Finding the pressure at which TiMoTe2Se2 (Pm) reaches a wanted density

For TiMoTe2Se2 (Pm), we ask which pressure gives a density of 6.908 g/cm³, with a tolerance of 0.010 g/cm³, and answer it with PBE+D3(BJ) runs in GPAW. Runs can be performed at 0, 0.5, 1 and 1.5 GPa, but not at any intermediate setting.

Starting at 1 GPa, we obtain 7.060 g/cm³. So far the value is too high. We know that pressure raises the density, so the search continues with 0.5 GPa and obtains 6.986 g/cm³.

A straight line through the last two runs reaches the target at about -0.03 GPa. The nearest available setting, 0 GPa, gives 6.908 g/cm³. The result falls within the tolerance, and no further runs are needed.